Finding the biaxial strain in the (100) plane that sets the volume per atom of SiGeO4 (P2_1)

At which biaxial strain in the (100) plane does the volume per atom of SiGeO4 (P2_1) reach 14.52 Å³, within 0.06 Å³? Calculations with PBEsol in Quantum ESPRESSO answer this. Only the values -3, -2, -1 and 0 % can be sampled in the calculations.

We start at 0 %. The result is 14.70 Å³. The last value was too high. It is known that stretching a crystal usually gives it more volume. This points to -1 % as the next setting. The run gave 14.42 Å³. No setting meets the target. The settings -1 % and 0 % are neighbours, and the target of 14.52 Å³ lies between their results. Neither result is within the tolerance. The closest is -1 %, with 14.42 Å³. A straight line between the two results reaches the target at about -0.6 %.